## Finding the strain along the line at right angles to a shortest lattice vector under uniaxial stress that gives MnFeBr4 (single layer) a chosen mean nearest-neighbour distance

This page records a search for the strain along the line at right angles to a shortest lattice vector under uniaxial stress at which the mean nearest-neighbour distance of MnFeBr4 (single layer) comes to 2.6114 Å, with a tolerance of 0.0005 Å. All runs use PBEsol in the unnamed code. We can run calculations at 0, +1, +2 and +4 % and at no other settings.

The search begins with a run at 0 %, giving 2.6010 Å. As stretching a crystal usually moves its atoms apart, and the result so far is too low, +1 % is tried next. It yields 2.6036 Å. The linear estimate based on the last two results is about +4.0 %, so the next run is at +4 %, the nearest available setting. It gives 2.6112 Å. The result lies within the tolerance, which ends the search after three runs.